For Si3Sn (P2/m), we look for the thickness of a hydrogen-capped film with (100) faces that gives an electron affinity of 3.693 eV, accepting a deviation of 0.005 eV. The runs are done with GPAW at the HSE06@PBE level. Before these calculations, all structures were relaxed with r2SCAN. No settings other than 5.7, 11.4, 17.1 and 22.8 Å can be used for a run.

The starting point is 11.4 Å, with a result of 3.607 eV.

The value is below the target. A single run does not show the direction, so we try 17.1 Å next and obtain 3.691 eV.

That is close enough to the target, and no further run is needed.